We are looking for a band gap of 2.41 eV, within 0.10 eV, among 17 crystals that contain bismuth. The band gap is calculated for one crystal at a time, with PBE0@PBE in GPAW 26.7.0. The atomic positions and cell shapes were taken from a relaxation with PBE.

Each candidate's mean atomic mass is known in advance and listed here.

```json
[
  {"candidate": "BiS2", "structure": "C2/m", "mean atomic mass (u)": 91},
  {"candidate": "GaBiO3", "structure": "R3c", "mean atomic mass (u)": 65},
  {"candidate": "Ga2InBiO6", "structure": "R3", "mean atomic mass (u)": 56},
  {"candidate": "NaBiO2", "structure": "R-3m", "mean atomic mass (u)": 66},
  {"candidate": "LaAl2BiO6", "structure": "I-42m", "mean atomic mass (u)": 50},
  {"candidate": "Cs4TaBiCl12", "structure": "R-3m", "mean atomic mass (u)": 75},
  {"candidate": "Rb2Al2BiSbO7", "structure": "P3m1", "mean atomic mass (u)": 51},
  {"candidate": "LiBiO2", "structure": "R-3m", "mean atomic mass (u)": 62},
  {"candidate": "Al3BiO6", "structure": "R3", "mean atomic mass (u)": 39},
  {"candidate": "BiSbO4", "structure": "Cmmm", "mean atomic mass (u)": 66},
  {"candidate": "Sn2Bi2O7", "structure": "Fd-3m", "mean atomic mass (u)": 70},
  {"candidate": "TlBiTe2", "structure": "R-3m", "mean atomic mass (u)": 167},
  {"candidate": "NbBiO4", "structure": "Cmmm", "mean atomic mass (u)": 61},
  {"candidate": "LaGa2BiO6", "structure": "P4/mmm", "mean atomic mass (u)": 58},
  {"candidate": "GaBiO4", "structure": "P3_121", "mean atomic mass (u)": 57},
  {"candidate": "LaAl2BiO6", "structure": "P-3m1", "mean atomic mass (u)": 50},
  {"candidate": "CsBiO2", "structure": "R-3m", "mean atomic mass (u)": 93}
]
```

Among crystals that contain bismuth, a higher mean atomic mass has mostly gone with a smaller band gap in earlier results, which tells us where to look. First up is Sn2Bi2O7, with a result of 4.53 eV. Since the result exceeds the target, the next candidate has a higher mean atomic mass. This is CsBiO2 (93 u), which gives 2.37 eV. That matches the target of 2.41 eV, so the search ends with this crystal.